Search of crystals that contain magnesium for a wanted minimum direct gap

Calculations with RPBE in GPAW 26.7.0 were used to find, among 11 crystals that contain magnesium, one whose minimum direct gap is 1.94 eV, within 0.10 eV. One candidate was calculated at a time. The crystal structures had been relaxed with PBEsol before these calculations were made.

For each candidate, the mean atomic mass, which was known beforehand, is given in the following table.

```
candidate             mean atomic mass (u)
MgCdTe2 (R3m)                        97.98
MgWO4 (I4_1/amd)                     45.36
Mg2TeS (P3m1)                        52.07
MgF2 (rutile)                        20.77
MgZnO2 (P3m1)                        30.42
Mg4SiGeSn2N8 (P1)                    34.21
Mg2Si (antifluorite)                 25.56
MgCl2 (rutile)                       31.74
MgPb2SeS2 (P-3m1)                    96.97
MgCd2O3 (P3m1)                       49.52
Mg2ZrTiO6 (R3)                       28.37
```

For crystals that contain magnesium, a higher mean atomic mass has been found in earlier results to go mostly with a smaller minimum direct gap. The choice was guided by this.

The search was started with MgPb2SeS2, which gave 0.98 eV. Too low, so the search moved to a lower mean atomic mass, choosing Mg2TeS at 52.07 u. It gave 1.66 eV. A straight line through the last two results puts the target at a mean atomic mass of about 33.58 u. Of the candidates left, Mg4SiGeSn2N8 comes nearest (34.21 u), and it gave 1.93 eV. This lies within the tolerance, and the search was stopped after three runs, with this crystal as the result.